**Finding the biaxial strain in the (001) plane that gives AlN (zinc blende) a chosen volume per atom**

The goal is to find the biaxial strain in the (001) plane that gives AlN (zinc blende) a volume per atom of 10.34 Å³, within 0.02 Å³. Calculations with r2SCAN in the unnamed plane-wave code are used for this. The set of possible settings is -1.6, -0.8, 0, +0.8 and +1.6 %, and no others can be run.

The search begins at -1.6 %. Here the result is 10.26 Å³. So far the result is too low. Since stretching a crystal usually gives it more volume, the next setting should be -0.8 %. The run with -0.8 % gives 10.35 Å³. The target of 10.34 Å³ is met within the tolerance. The search took two runs. An interpolation between the runs gives about -0.889 % for exactly 10.34 Å³.